**The uniaxial stress of CoPdSi2 (P2_1) and the strain along [100] under uniaxial stress needed to reach a given value**

Using r2SCAN in VASP, we search for the strain along [100] under uniaxial stress at which the uniaxial stress of CoPdSi2 (P2_1) equals 2.7 GPa to within 0.3 GPa. Here the choice is limited: a run can be performed at -2.4, -1.2, +1.2 and +2.4 %, and at no other setting.

Our first run is made at -1.2 % and returns -1.7 GPa.

To correct a value that is too low, we use the fact that more stretching needs more tensile stress. It points to +2.4 % as the next setting, for which we find 2.6 GPa. The target is met at +2.4 % with 2.6 GPa, and the search has taken two runs.